Using the share of Ta replaced by Nb to reach a target density for TaN (WC type)

In this example, the question is at which share of Ta replaced by Nb the density of TaN (WC type) reaches 8.050 g/cm³, within 0.400 g/cm³. To answer it, we run calculations with AM05 in VASP. For this question, the allowed settings are 0, 33.3, 66.7 and 100 %. A run at any other setting is not possible.

Our first try is at 66.7 %, and it gives 10.547 g/cm³. Too high so far. One run is not enough to tell the direction, so the next calculation is at 0 %, giving 15.275 g/cm³. That moved away from the target. We therefore switch to the other side and try 100 %, which gives 8.227 g/cm³. The run at 100 % gives 8.227 g/cm³, close enough to 8.050 g/cm³. We can stop here after three runs.